A defect formation energy of 8.49 eV, within 0.20 eV, is the target for a search among 13 indium vacancies. The calculations use PET-OMat-S+D3(BJ) in UPET, one candidate after another. Earlier calculations give the outward shift of the neighbours of each candidate:

| candidate | crystal structure | defect | mean outward shift of neighbours (Å) |
|---|---|---|---|
| Sc4In3N7 | R-3m | In vacancy (site 2 of 2), cell of 41 atoms | 0.1 |
| AlGa2InO6 | R3 | In vacancy, cell of 39 atoms | 0.1 |
| AlInSbP | R3m | In vacancy, cell of 27 atoms | −0.3 |
| GaIn3Se3S | P3m1 | In vacancy (site 1 of 3), cell of 31 atoms | −0.8 |
| In2SeS | P-3m1 | In vacancy (next to 1 In and 3 Se), cell of 31 atoms | 0.0 |
| GaInAsP | P3m1 | In vacancy, cell of 35 atoms | −0.3 |
| AlInO3 | P6_3/mmc | In vacancy, cell of 29 atoms | 0.2 |
| GaIn2Sb2As | Pm | In vacancy (site 2 of 4), cell of 23 atoms | −0.4 |
| Al2In3SbAs4 | R3m | In vacancy (site 2 of 3), cell of 29 atoms | −0.4 |
| Al3In2As5 | R3m | In vacancy (site 2 of 2), cell of 29 atoms | −0.4 |
| Sc2AlIn2N5 | R3m | In vacancy (site 2 of 2), cell of 39 atoms | 0.1 |
| Sc3InN4 | Pm-3m | In vacancy, cell of 31 atoms | 0.1 |
| AlInSbAs | R3m | In vacancy, cell of 27 atoms | −0.4 |

Earlier results for indium vacancies show that those with a larger outward shift of the neighbours mostly have a higher defect formation energy. This guides the choice among the candidates.

For the first candidate, the In vacancy in Al2In3SbAs4, the defect formation energy comes out as 2.37 eV. Since the value lies below the target, the In vacancy in AlInO3 is chosen next for its larger outward shift of the neighbours of 0.2 Å. It yields 8.48 eV. This is the crystal that was looked for, and the search stops here.